The question is at which volume per atom the pressure of Be2C (antifluorite) reaches 0.5 GPa, within 0.1 GPa. Calculations with LDA in VASP answer it. Only the settings 6.219, 6.359, 6.375, 6.383, 6.476, 6.481, 6.578, 6.63, 6.723, 6.765, 7.036 and 7.398 Å³ are available for runs.

A first calculation at 6.723 Å³ yields -7.1 GPa. It is known that a smaller volume means a higher pressure. The value reached so far is too low. The next run therefore uses 6.63 Å³. Its result is -4.3 GPa.

A straight line through the two latest points reaches the target at roughly 6.471 Å³. The setting 6.476 Å³ comes closest. The run there gives 0.8 GPa. Drawing a straight line through the last two results gives about 6.485 Å³. The closest setting available is 6.481 Å³. It yields 0.5 GPa. The tolerance is met. The search is complete after four runs.